At which pressure does the lattice parameter a of GaAs (zinc blende) reach 5.56 Å, within 0.01 Å? Runs with PBEsol in CP2K 2026.2 answer this. Only the settings 0, 2, 4, 6 and 8 GPa are available for calculation, and no values in between can be run.

First, 0 GPa: the run gives 5.69 Å. It is known that pressure usually shortens the lattice parameters. Because the current value is too high, the next run used 4 GPa and obtained 5.60 Å. The last two runs, joined by a straight line, point to about 5.8 GPa. At 6 GPa, the nearest available setting, the result is 5.55 Å. That result is within the tolerance, and the search stops after three runs.

The table below lists every run described above, in the order in which they were made.

| pressure (GPa) | a (Å) |
|---|---|
| 0 | 5.69 |
| 4 | 5.60 |
| 6 | 5.55 |